Among 11 films that contain iron, we look for a maximum atomic spin moment of 2.8 μB with a tolerance of 0.1 μB. The maximum atomic spin moment of each candidate is calculated with r2SCAN+rVV10 in VASP, one at a time. All structures had first been relaxed with PBEsol. The properties were then calculated with another method. From earlier calculations, the density of states near the Fermi level of every candidate is already known:

```
candidate,crystal structure,film,DOS within 0.2 eV of the Fermi level (states/eV per atom)
Fe3Te4Se2(010),–,"9 Å, Se at the surface",0.562
AlFe3(111),Cu3Au type,8.3 Å,0.683
FeNi(110),P4/mmm,3.5 Å,0.899
TiFeRu2(110),–,"9 Å, Fe at the surface",0.586
Fe4Co(001),I4/mmm,21.1 Å,0.584
MnFeNi(110),I4mm,6.9 Å,0.744
MnFe2Co2(001),Immm,12.3 Å,0.774
FePdSi4(11-20),R-3m,3.8 Å,0.428
Fe3CoNi(001),–,"13 Å, Co at the surface",0.705
FeTe2(010),–,"9 Å, Te at the surface",0.351
CrFeRh2(110),Pmmm,4.2 Å,1.067
```

For films that contain iron, earlier results give a useful rule: when the density of states near the Fermi level is higher, the maximum atomic spin moment is mostly larger too. The choice below follows this rule. We start with MnFeNi(110), which gives 3.9 μB. The result is above the target. The next choice is a crystal with a lower density of states near the Fermi level: FeTe2(010), at 0.351 states/eV per atom. It gives 2.2 μB. Linear estimate: a density of states near the Fermi level of about 0.490 states/eV per atom. Nearest candidate left: FePdSi4(11-20), with 0.428 states/eV per atom. Result: 1.6 μB. Here the rule of thumb fails. The result for FePdSi4(11-20) moved away from the target, so the density of states near the Fermi level is not the whole story. We keep searching. To raise the result, we choose a higher density of states near the Fermi level. The candidate Fe3CoNi(001) (0.705 states/eV per atom) gives 2.8 μB. No further crystals need to be checked, because this result is within the tolerance. This crystal is the one that was looked for.